This section finds the biaxial strain in the (001) plane giving Ag2O (Pn-3m) a volume per atom of 18.49 Å³, within 0.01 Å³, using PBE calculations in GPAW. No runs are provided outside the set -2.4, -1.6, -0.8 and 0 %.

The first run, at 0 %, gives 18.58 Å³. Value so far: too high. Physically, stretching a crystal usually gives it more volume. The search therefore moves to -0.8 %, with the result 18.56 Å³. Continuing in the same direction, the run at -1.6 % gives 18.53 Å³. A straight line through the last two runs reaches the target at about -2.67 %. The nearest available setting is -2.4 %, which gives 18.49 Å³. The result matches 18.49 Å³ within the tolerance. The search ends after four runs.